The aim is to find, among 9 crystals of four elements, one with a band gap of 2.633 eV to within 0.100 eV. Candidates are calculated one after another using HSE06 in VASP 6.6.1. Before these calculations, all structures had been relaxed using PBEsol.

The table below gives the mean atomic mass of each candidate, which is available in advance.

| candidate | mean atomic mass (u) |
|---|---|
| In4CdSb4Se (Cm) | 113.8 |
| Sr3HfTi2O9 (P-3m1) | 45.4 |
| Mg2Cd3Hg3O8 (Pm) | 69.7 |
| AlFeAs2Se6 (R3m) | 70.6 |
| Ba2YGaS5 (Cmc2_1) | 66.0 |
| Ba2Hf2S3O3 (Fmmm) | 77.6 |
| Cs2AgBiBr6 (P4/mmm) | 106.2 |
| MgHg2Te2Se (Imm2) | 126.6 |
| MgTi2PbO6 (I4mm) | 42.3 |

Earlier results for crystals of four elements show that those with a higher mean atomic mass mostly have a smaller band gap, and this guides the choice. First in line is Sr3HfTi2O9. Its calculated band gap is 3.782 eV. Too high a result leads to Mg2Cd3Hg3O8, a candidate with a higher mean atomic mass (69.7 u). The calculation gives 0.915 eV. A lower mean atomic mass is needed after this low result, and Ba2YGaS5, at 66.0 u, is calculated next, giving 2.687 eV. That crystal meets the target of 2.633 eV, and the search stops here.